**Finding the strain along [100] under uniaxial stress at which Si3GeO8 (P-4) reaches a target band gap**

At which strain along [100] under uniaxial stress does the band gap of Si3GeO8 (P-4) reach 8.832 eV, within 0.006 eV? We answer this with GLLB-SC calculations in GPAW. Before these calculations, all structures were relaxed with PBEsol. The settings you can choose from are 0, +1, +2 and +3 %, and nothing in between can be run.

The calculation at +1 % comes out at 8.877 eV. The value lies above the target, and one run alone does not show the direction. So we also calculate at +3 % and get 8.821 eV. One of the runs at +1 % and +3 % is above the target and the other below, so we go to +2 % in between. The result is 8.851 eV. So +2 % and +3 % bracket the target of 8.832 eV, yet neither result is close enough. The nearer one is +3 %, giving 8.821 eV. If we draw a straight line between the two results, it reaches the target at roughly +2.6 %.